This search looks among 10 crystals of three elements for one whose mean nearest-neighbour distance equals 1.905 Å, within 0.020 Å. Candidates are calculated one after the other with r2SCAN in the unnamed code. Each candidate's mean atomic mass is already known. The table below lists these values.

\begin{tabular}{lr}
\hline
candidate & mean atomic mass (u) \\
\hline
Li3NbS4 (P-43m) & 30.2 \\
Na3LiH4 (Pm-3m) & 10.0 \\
Zn3TeS2 (I-4m2) & 64.6 \\
LiNbO3 (P2\_1/c) & 29.6 \\
KBrO3 (R3m) & 33.4 \\
ZrHf3O8 (P-43m) & 62.9 \\
Ti4Mo4C5 (Cm) & 48.9 \\
CuAg3Sn4 (P-3m1) & 107.7 \\
PdPt3Si4 (Cc) & 100.5 \\
BiPO4 (Cmmm) & 50.7 \\
\hline
\end{tabular}

Earlier results for crystals of three elements show that those with a higher mean atomic mass mostly have a larger mean nearest-neighbour distance. The next candidate is chosen with this in mind. Starting with ZrHf3O8, the calculated mean nearest-neighbour distance is 2.092 Å. Because the value is too high, the search turns to Ti4Mo4C5, which has a lower mean atomic mass (48.9 u). The calculation gives 2.091 Å. The last result exceeds the target, so LiNbO3 is calculated next, with a lower mean atomic mass of 29.6 u. It gives 1.898 Å. This value matches 1.905 Å within the tolerance, so this crystal is the one that was looked for.